The task is to find a share of P replaced by Bi for SrSbP (P4/nmm). At that share of P replaced by Bi, the lattice parameter c should be 9.02 Å, within 0.04 Å. Calculations with MACE-MPA-0 in MACE 0.3.16 answer this. The settings at which a calculation may be performed are restricted to 0, 25, 50, 75 and 100 %.

The first run is at 75 %. It gives 9.57 Å.

The value is above the target. The direction is not yet known. A second run at 100 % gives 9.73 Å.

The result got worse. The search turns around to 25 %. The value there is 9.19 Å.

A linear estimate puts the target near 1 %. The nearest setting available is 0 %. There the result is 9.00 Å.

This result is within the tolerance. In total the search used four runs.

The table below lists every run. The runs appear in the order in which they were made.

| share replaced (%) | c (Å) |
|---|---|
| 75 | 9.57 |
| 100 | 9.73 |
| 25 | 9.19 |
| 0 | 9.00 |